The target is a volume per atom of 12.1 Å³ for Hf4NbN5 (I4/mmm), to within 0.1 Å³. Runs with PET-OMat-S in UPET at different values of the biaxial strain in the (001) plane are used to locate it. We were able to run the calculations at 0, +1.5, +3 and +4.5 %, and at no other settings.

At 0 %, the starting point, the result is 11.5 Å³.

With the value too low, the choice of the next setting follows from the fact that stretching a crystal usually gives it more volume. Accordingly, +3 % is tried next, and it yields 12.1 Å³.

The result is close enough to the target of 12.1 Å³, and the search stops after two runs.